# Share of Cl replaced by Br needed for the target formation energy of ZrHfCl8 (P2)

Using PBE+D3(BJ) in VASP, we search for the share of Cl replaced by Br at which the formation energy of ZrHfCl8 (P2) equals -1.636 eV/atom within 0.010 eV/atom. Only the settings 0, 25, 50, 75 and 100 % are available for runs.

The first run, at 25 %, gives -1.860 eV/atom. This falls short of the target. To learn the direction, we run at 75 % and get -1.712 eV/atom. The last step went the right way but not far enough, so the next run is at 100 %, further on. It gives -1.640 eV/atom. This is within tolerance of the target, so the search ends.